## Looking through crystals of space group P-4m2 for the required maximum zone-centre phonon frequency without LO shift

I have 11 crystals of space group P-4m2 to choose from, and I want one with a maximum zone-centre phonon frequency without LO shift of 517.7 cm⁻¹ within 20.0 cm⁻¹. I compute the maximum zone-centre phonon frequency without LO shift for one candidate at a time, with MACE-MPA-0 in MACE 0.3.16.

Before choosing, I collected the volume per atom of each candidate from earlier calculations, as shown in the following table.

| candidate | volume per atom (Å³) |
|---|---|
| MnCo3Ni3Pt | 11.8 |
| TiSi3C4 | 11.2 |
| Al2AsP | 21.9 |
| Zr2HfGeS8 | 20.6 |
| B2SbP | 14.9 |
| ScZnInC2 | 15.4 |
| MgCuO2 | 10.8 |
| ZrTi2SnO8 | 11.1 |
| MnFeCo2Ni4 | 11.3 |
| HfNbO4 | 11.1 |
| ZrTa2GeO8 | 11.5 |

For crystals of space group P-4m2, the maximum zone-centre phonon frequency without LO shift is mostly lower where the volume per atom is larger, according to earlier results. This guided my choice. The first calculation, for ZrTi2SnO8, gives 680.7 cm⁻¹. The value is above the target. I therefore chose B2SbP, with its larger volume per atom of 14.9 Å³, and got 503.9 cm⁻¹. This crystal meets the target of 517.7 cm⁻¹, and I stopped the search here.